# On the strain along [110] under uniaxial stress required for a chosen uniaxial stress in CsCdF3 (cubic perovskite)

For CsCdF3 (cubic perovskite), we seek the strain along [110] under uniaxial stress that yields a uniaxial stress of 0.59 GPa to within 0.10 GPa, by means of PET-MAD-S 1.6+D3(BJ) calculations in UPET 0.3.1. The settings considered here are limited to -2, -1, +1 and +2 %.

The first calculation, at +2 %, gives 1.29 GPa. The present value is too high. Because more stretching needs more tensile stress, the appropriate next setting is +1 %, and this yields 0.64 GPa. The target is reproduced within the tolerance, and the search terminates at this point.